For NbN (NiAs type), I searched for the thickness of a film with (10-10) faces that gives a surface energy of 2.592 J/m², within 0.003 J/m². The runs used PBEsol in VASP. I can only run it at 5.1, 7.7, 10.2 and 12.8 Å.

At 10.2 Å, the first result is 2.585 J/m². This is too low. I needed a second point to see the direction. At 12.8 Å I get 2.593 J/m². This one is within the tolerance. The search is finished.